Using PBEsol in VASP 6.6.1, we search for the biaxial strain in the (10-10) plane that gives SiO2 (P6_222) a volume per atom of 14.16 Å³, within a tolerance of 0.03 Å³. Keep in mind that the runs are limited to -2.4, -1.2, 0, +1.2 and +2.4 %.

At 0 %, the first result is 13.86 Å³. The current value is too low. From physics, stretching a crystal usually gives it more volume, so the search moves on to +2.4 %. The result is 14.17 Å³. That is within the tolerance, so the search ends here after two runs.